Hunting for a particular band gap among crystals of space group P-42m

We look for a crystal with a band gap of 2.223 eV, within 0.080 eV, among 10 crystals of space group P-42m, calculating one candidate after another with r2SCAN in the unnamed code. The structures used here come from an earlier relaxation with PBE, a different method from the one used for the values. The candidates and their known values of mean atomic mass are these:

```
candidate	mean atomic mass (u)
BaSr3Sn4O12	53.35
NaCa2LaTi4O12	31.28
LiInO	45.92
Li6WSiO8	23.85
Li6WSiSe8	55.33
InCuO	64.79
InAgO	79.56
Ta2SiGe4Pb	110.96
Ba3SrSn4O12	58.32
NaLaTi4Pb2O12	47.99
```

Among crystals of space group P-42m, a higher mean atomic mass has usually gone together with a smaller band gap. That pattern steers the search.

The search opens with InCuO, and the result is 0.000 eV. Since the value is below the target, a crystal with a lower mean atomic mass comes next. NaCa2LaTi4O12, whose mean atomic mass is 31.28 u, yields 2.263 eV. This is the crystal being sought, so the search ends here.